Using G0W0@PBE in VASP 6.6.1, we calculate the minimum direct gap of AlP (wurtzite) at several values of the strain along [11-20] under uniaxial stress until it reaches 3.23 eV, within 0.02 eV. The calculations use crystal structures that had already been relaxed with another method, PBEsol. Here the available settings are 0, +1, +2 and +3 %, and results exist for no others.

A first calculation at 0 % yields 3.33 eV. We started at one end of the available settings, and the value there is too high. Only the settings on the opposite side can help, so the next run uses +1 % and yields 3.23 eV. That is close enough to the target, and the search is complete after two runs.